**Which of the crystals that contain cobalt has the wanted density of states near the Fermi level**

Using PySCF with LDA, we calculate the density of states near the Fermi level of 11 crystals that contain cobalt one at a time, until one reaches 1.272 states/eV per atom within 0.040 states/eV per atom. We take the crystal structures as relaxed earlier with PBEsol. We already know the mean atomic mass of each crystal, and the table gives these values.

```json
[
  {"candidate": "Ti3Co3SiGe2", "structure": "P-6", "mean atomic mass (u)": 54.86},
  {"candidate": "MnGaCo2", "structure": "Heusler", "mean atomic mass (u)": 60.63},
  {"candidate": "CoCu", "structure": "CsCl type", "mean atomic mass (u)": 61.24},
  {"candidate": "CoRh", "structure": "WC type", "mean atomic mass (u)": 80.92},
  {"candidate": "MnCoCuPt", "structure": "Pmmm", "mean atomic mass (u)": 93.12},
  {"candidate": "FeCo", "structure": "CsCl type", "mean atomic mass (u)": 57.39},
  {"candidate": "CoSbTe2S2", "structure": "P-6m2", "mean atomic mass (u)": 83.34},
  {"candidate": "MnCo2Si", "structure": "Heusler", "mean atomic mass (u)": 50.22},
  {"candidate": "MnCoNiPt", "structure": "Pmmm", "mean atomic mass (u)": 91.91},
  {"candidate": "MnCo2Ge", "structure": "Heusler", "mean atomic mass (u)": 61.36},
  {"candidate": "Co3Mo3SiGe2", "structure": "P-6", "mean atomic mass (u)": 70.89}
]
```

Among crystals that contain cobalt, a higher mean atomic mass has mostly gone together with a higher density of states near the Fermi level in earlier results. This helps us decide which candidate to try next.

The calculation for FeCo comes first and gives 0.759 states/eV per atom.

That lies below the target, so we look for a higher mean atomic mass. The choice is CoRh, whose mean atomic mass is 80.92 u, and the result is 1.143 states/eV per atom.

A linear estimate gives a mean atomic mass of about 88.82 u. Among the remaining candidates, MnCoNiPt comes closest at 91.91 u. It gives 1.267 states/eV per atom.

This crystal is the one we were looking for, so the search ends here.